Which of 12 crystals of space group Pm has a mean nearest-neighbour distance of 2.2595 Å, within 0.0300 Å? This was determined by calculating the mean nearest-neighbour distance of one candidate at a time in VASP with r2SCAN.

The mean atomic mass is already known for every candidate and is listed below.

| candidate | mean atomic mass (u) |
|---|---|
| Ga6As4PN | 63.6 |
| Mg4Cd4Te5Se3 | 88.9 |
| Hf2Ti2CN | 79.8 |
| Ga4SbAsP2 | 67.2 |
| Ge2BiSb3Te8 | 124.3 |
| Al5GaSb4As2 | 70.1 |
| TiTaNb2O8 | 45.2 |
| TaPt7Si8 | 110.7 |
| ZnCd2HgTe4 | 125.1 |
| ScAl2InN4 | 33.7 |
| SiGe4SnN8 | 39.2 |
| ZrHfTiRuN4 | 59.3 |

Among crystals of space group Pm, mean atomic mass and mean nearest-neighbour distance mostly rise together according to earlier results. This trend was used to pick the next candidate.

For ScAl2InN4, taken as the first candidate, 1.9418 Å is obtained. The value is too low. A candidate with a higher mean atomic mass, Ga6As4PN at 63.6 u, was calculated next and yields 2.2713 Å. With the target of 2.2595 Å matched within tolerance, the search ends at this crystal after two runs.